Question: which of 10 crystals that contain iodine has a volume per atom of 40.4 Å³, within 0.8 Å³? The volume per atom is calculated for one candidate at a time with PBE+D3(BJ) in VASP 6.6.1. The mean atomic mass is already known for each candidate:

| candidate | mean atomic mass (u) |
|---|---|
| SbAs2PI2 (P-6m2) | 92.7 |
| YSbI6 (R3) | 121.5 |
| TaBi2SbI2 (P-6m2) | 162.4 |
| ZrTiI8 (P2) | 115.4 |
| TaFeP2I2 (P-6m2) | 92.1 |
| SbAsI6 (R3) | 119.8 |
| CuSbPI (P3m1) | 85.8 |
| SbI3 (P-31m) | 125.6 |
| AlGa2Pd3I2 (I-4m2) | 92.4 |
| TaIN (P3m1) | 107.3 |

The choice of candidate relies on earlier results for crystals that contain iodine, in which a higher mean atomic mass mostly came with a larger volume per atom. First candidate: AlGa2Pd3I2, with a volume per atom of 20.3 Å³. Since the value is below the target, SbI3 follows, with its higher mean atomic mass of 125.6 u. It gives 40.5 Å³. That matches the target within tolerance. The search ends with this crystal.